Among 10 crystals that contain selenium, which one has an effective hole mass of 0.189 mₑ, to within 0.010 mₑ? Candidates are calculated one after the other with WC in GPAW. Prior to these calculations, all structures were relaxed with PBEsol.

Values of the minimum direct gap from earlier calculations are available for each candidate and are shown in the table below.

```
candidate     structure  minimum direct gap (eV)
Mg5HgTeSe5         P3m1                     0.58
Mg3HgTe2SeS        P3m1                     0.41
Zn4Te2SeS            Cm                     0.82
Zn3Cd3SeS5         P3m1                     1.11
Zn3CdSeS3            Pm                     1.47
Zn2Pb2SeS3         P3m1                     1.44
CdPbTeSe           P3m1                     1.04
Cd2SeS              R3m                     0.56
TiSeS        I2_12_12_1                     1.40
Zn6Te3Se2S           Pm                     0.92
```

For crystals that contain selenium, previous results indicate that the effective hole mass is mostly larger where the minimum direct gap is larger. The next candidate is chosen on this basis.

Starting with Zn3CdSeS3, the result obtained is 0.348 mₑ. As the result is too high, a candidate with a smaller minimum direct gap is taken next. For Zn3Cd3SeS5 (1.11 eV), the calculation gives 0.330 mₑ. Since the result exceeds the target, the next candidate should have a smaller minimum direct gap. Zn4Te2SeS, at 0.82 eV, is selected and yields 0.250 mₑ. From the last two results, a linear estimate indicates a minimum direct gap of approximately 0.60 eV. The next candidate is therefore Mg5HgTeSe5 (0.58 eV), with the result 0.423 mₑ. The result for Mg5HgTeSe5 moved away from the target, contrary to the rule of thumb, which shows that the minimum direct gap is not the only factor. The search continues. Being above the target, this result points to a crystal with a smaller minimum direct gap. Mg3HgTe2SeS, whose minimum direct gap is 0.41 eV, gives 0.196 mₑ. This crystal meets the criterion, and no further candidates need to be examined.